This part of the work searches over biaxial strain in the (0001) plane for ZnGeO3 (R-3) until its static permittivity matches 13.4 to within 0.2, using r2SCAN calculations in the unnamed code. The available settings are -2.4, -1.2, 0, +1.2 and +2.4 %, and nothing in between can be run.

Starting from 0 %, we get 14.1. Since the value is too high and one run can't show the direction, we checked −1.2 % as well, which gives 13.4. With that inside the tolerance, we can stop. The search used two runs altogether.